## Which thickness of a film with (100) faces gives the wanted mean nearest-neighbour distance for WP (Pnma)

Target: a mean nearest-neighbour distance of 2.431 Å for WP (Pnma), within 0.001 Å. The setting to vary is the thickness of a film with (100) faces. All runs use LDA in Quantum ESPRESSO. Only 5.7, 8.5, 11.4 and 14.2 Å can be used. Other settings are not available for runs.

The opening run uses 14.2 Å. It yields 2.435 Å. The first run used the setting at one end of the range. Its value was too high. Only settings on one side remain. The next run uses 11.4 Å. It gives 2.431 Å. The target is met. The search ends here, after two runs.